**Matching a wanted electron affinity within sheets that contain indium**

We search 9 sheets that contain indium for an electron affinity of 3.21 eV, allowing 0.08 eV. The electron affinity of each candidate is computed separately with rev-vdW-DF2 in Quantum ESPRESSO 7.5.

For each candidate, the band gap is known from earlier calculations and is shown below.

| candidate | form | band gap (eV) |
|---|---|---|
| InI | 2 layers | 1.77 |
| Al2InTlBr8 | 2 layers | 2.31 |
| InBr3 | single layer | 2.80 |
| MgIn2Se4 | single layer | 0.69 |
| InSiTe3 | 2 layers | 0.54 |
| InBr | single layer | 2.55 |
| Ga5InTe6 | single layer | 1.30 |
| InB2N3 | single layer | 3.01 |
| AlIn2Se3 | 2 layers | 1.33 |

Earlier results for sheets that contain indium show that those with a larger band gap mostly have a smaller electron affinity. This guides the choice of candidates.

1. First, InBr: the result is 2.68 eV.
2. The result falls short of the target. We move to a smaller band gap and take InI (1.77 eV), which yields 3.20 eV.

The result is close enough to 3.21 eV, and this crystal completes the search.